Task: find the share of Cu replaced by Ag at which the lattice parameter c of CdCu2GeTe4 (Fmm2) reaches 11.92 Å, within 0.05 Å. Calculations use PET-MAD-S 1.6+D3(BJ) in UPET. The calculations cover 0, 25, 50, 75 and 100 %. No other settings are available.

Start at 100 %. Result: 12.80 Å. Too high on the first run, which used an end setting. The remaining settings all lie on one side. Next: 75 %. Result: 12.44 Å. The last two points, joined by a straight line, hit the target near 39 %. Next run: 50 %. Result: 12.13 Å. A linear estimate puts the target near 33 %. The run at 25 %, the nearest available, gives 12.02 Å. A straight line through the last two runs reaches the target at about 2 %. The nearest available setting is 0 %. It gives 11.89 Å. This falls within the tolerance, and the search is done.

The runs above are summarized in the table below, oldest first.

```
share replaced (%)	c (Å)
100	12.80
75	12.44
50	12.13
25	12.02
0	11.89
```